The aim is to find, among 15 crystals that contain tantalum, one with a formation energy of -1.9360 eV/atom to within 0.0800 eV/atom. Each candidate is calculated in turn with PBE in GPAW.

Earlier calculations already provide the volume per atom for every candidate, listed here.

| candidate | volume per atom (Å³) |
|---|---|
| TaVSiC (R3m) | 13.00 |
| TaNb2B6 (R-3m) | 9.23 |
| Ta3Mn3Sn2 (P-6m2) | 16.83 |
| ZrHfTa2Si4 (Pmm2) | 17.10 |
| TaNbN2 (P-6) | 11.52 |
| MgTa11Si8 (P4/m) | 15.90 |
| TaNb5P6 (Imm2) | 15.96 |
| TaV3C4 (P-6m2) | 11.42 |
| TaN (wurtzite) | 13.15 |
| TaNO (P2_1/c) | 10.89 |
| Ta2V3CN4 (P3m1) | 9.79 |
| Ta3Si4Ge2 (C222) | 15.26 |
| HfTaO4 (P-4m2) | 10.99 |
| Ta2CrRuN4 (P3m1) | 12.19 |
| TiTa3 (Cmmm) | 18.05 |

Earlier results for crystals that contain tantalum show that those with a larger volume per atom mostly have a higher formation energy. This guides the choice of candidates.

First, MgTa11Si8: the result is -0.5200 eV/atom. Too high. The next choice is TaNO, whose volume per atom of 10.89 Å³ is smaller, and its result is -1.8929 eV/atom. With this, the crystal that was looked for is found.